For 10 crystals of three elements I look for a transverse speed of sound of 3.50 km/s, allowing 0.06 km/s. The transverse speed of sound is calculated in VASP with LAK, one candidate after another.

The table below gives the known mean atomic mass of all candidates.

```
candidate                  mean atomic mass (u)
HfSiC2 (P-4m2)                            57.65
BeSeO4 (I-4)                              25.33
TiSiO4 (F-43m)                            23.32
Ba4TeSe3 (Pm-3m)                         114.23
Na2BrCl (P4/mmm)                          40.33
CsAlO2 (Fd-3m)                            47.97
BaSnO3 (cubic perovskite)                 60.81
Al4As3P (Pmm2)                            45.46
ZrSnO3 (cubic perovskite)                 51.59
Ba4Se3S (Pm-3m)                          102.29
```

Earlier results for crystals of three elements show that those with a higher mean atomic mass mostly have a lower transverse speed of sound, and I use this to guide the choice.

Beginning with TiSiO4, I get 4.23 km/s. Too high. I therefore pick HfSiC2, whose mean atomic mass is higher at 57.65 u, and obtain 2.90 km/s. A straight line through the last two results puts the target at a mean atomic mass of about 42.16 u. Of the candidates left, Na2BrCl comes nearest with 40.33 u, and it gives 3.52 km/s. So this is the crystal the search was meant to find.